Search among crystals of space group P2_1/m for a given band gap

Among 11 crystals of space group P2_1/m, we search for one with a band gap of 1.92 eV, within 0.20 eV. Candidates are calculated one at a time with PBEsol in Quantum ESPRESSO.

Each candidate's formation energy, as obtained in earlier calculations, is given in the table.

| candidate | formation energy (eV/atom) |
|---|---|
| NaClO3 | −0.7587 |
| Ag2CO3 | −0.7704 |
| Si2CN4 | −0.5705 |
| MnCrO4 | −1.8288 |
| KClO3 | −0.8463 |
| Si2PbN4 | −0.3761 |
| ZrNb | 0.0676 |
| Pt2TeS | −0.2920 |
| NaHS | −0.7103 |
| RbClO3 | −0.8469 |
| Al4CuRu | −0.2390 |

In crystals of space group P2_1/m, earlier results link a higher formation energy mostly to a smaller band gap. This trend guides which candidate comes next. First, NaHS is calculated: 3.13 eV. Too high, so we move to a higher formation energy: Si2PbN4, with −0.3761 eV/atom, gives 0.93 eV. Linear estimation from the last two results suggests a formation energy near −0.5265 eV/atom. Among the remaining crystals, Si2CN4 with −0.5705 eV/atom is closest and gives 2.00 eV. The result meets the target of 1.92 eV within tolerance, and the search ends with this crystal after three runs.